Matching a desired Young's modulus within a set of crystals that contain nickel

Which of 14 crystals that contain nickel has a Young's modulus of 69.2 GPa, within 6.0 GPa? We answer this by calculating candidates one by one with SevenNet-0 in SevenNet 0.13.0.

We begin from the formation energy of each candidate, known from earlier calculations and shown in the table below.

```
candidate,structure,formation energy (eV/atom)
Ni2Pd2SiGe3,Pm,-0.426
Fe2CoNi,R-3m,-0.022
Co2Ni2Si3Ge,Pm,-0.483
FeCo2Ni,P3m1,0.069
BeFeNiSi,F-43m,-0.478
LaNiHgSi,Cmmm,-0.512
Co2NiPt,I4/mmm,-0.056
MnCo2Ni,Pmm2,0.039
Co3Ni4Ag,P2/m,0.197
CoNi2W,Pmmm,-0.062
MnCoNiPt,Pmmm,-0.116
Fe2Co3Ni3,P-4m2,-0.015
FeCoNiPd,Pmmm,0.032
InNi2CuBi,P3m1,0.007
```

Earlier results for crystals that contain nickel show that those with a higher formation energy mostly have a higher Young's modulus. This guides the choice of the next candidate. Starting with FeCo2Ni, we obtain 221.8 GPa. This is too high, so we turn to a crystal with a lower formation energy: LaNiHgSi, with -0.512 eV/atom. It gives 73.4 GPa. The result agrees with 69.2 GPa within the tolerance, so this is the crystal that was sought.